We calculate the Young's modulus of 10 crystals that contain nitrogen one by one with SevenNet-l3i5 in SevenNet until one reaches 77.8 GPa within 8.0 GPa.

The candidates and their volumes per atom, known from earlier calculations, appear in the table.

```
candidate            volume per atom (Å³)
Zr2TeN (Pmm2)                        18.7
Zr3Hf2NbC3N3 (P31m)                  12.3
Hf3Ta3C2N (P3)                       15.0
Lu3GaInN5 (R3m)                      12.6
ScIn5N6 (R3)                         15.8
Al4CN2O (I-42m)                      11.1
Hf2TiCN2 (P3m1)                      11.4
HfTi4CrN6 (P3m1)                      9.8
Sc2GaN3 (P-3m1)                      10.9
ZrTa2NbN4 (Cmmm)                     11.2
```

Earlier results for crystals that contain nitrogen show that those with a larger volume per atom mostly have a lower Young's modulus, and this guides the choice.

The first candidate is Hf3Ta3C2N, and its Young's modulus comes out at 192.7 GPa.

The result is too high, so we move to a crystal with a larger volume per atom: Zr2TeN, with 18.7 Å³. It gives 81.8 GPa.

This crystal meets the criterion, and the search closes.